Which of these 13 crystals that contain gold has a basal-plane product of resistivity and mean free path of 7.98 ×10⁻¹⁶ Ω m², within 0.20 ×10⁻¹⁶ Ω m²? We calculate the basal-plane product of resistivity and mean free path one candidate at a time, using PBEsol in the unnamed code.

Earlier calculations give the volume per atom of each candidate:

| candidate | volume per atom (Å³) |
|---|---|
| InAuSn2 (P4/mmm) | 23.27 |
| Cu3Au (I4/mmm) | 12.82 |
| GaAu (P4/nmm) | 17.02 |
| Cu2AuSn (P3m1) | 16.38 |
| InAu2PdSb (P3m1) | 21.17 |
| InAu2Sn (P3m1) | 23.19 |
| CoAuSn4 (P4/mmm) | 21.82 |
| In2Au2SnSb (P-4m2) | 24.38 |
| AgAu2Sn (P-6m2) | 21.14 |
| CdAu (NiAs type) | 21.56 |
| InCu2Au (P-3m1) | 15.76 |
| InAu2Pd (I-4m2) | 17.04 |
| AuPd3 (I4/mmm) | 15.13 |

Earlier results on crystals that contain gold are used here. In that group, the basal-plane product of resistivity and mean free path is mostly larger where the volume per atom is larger. The first run is on InAu2PdSb. It gives 11.51 ×10⁻¹⁶ Ω m². Too high. We choose InCu2Au, with a smaller volume per atom of 15.76 Å³. It gives 7.93 ×10⁻¹⁶ Ω m². This is the crystal that was looked for. The search ends after two runs.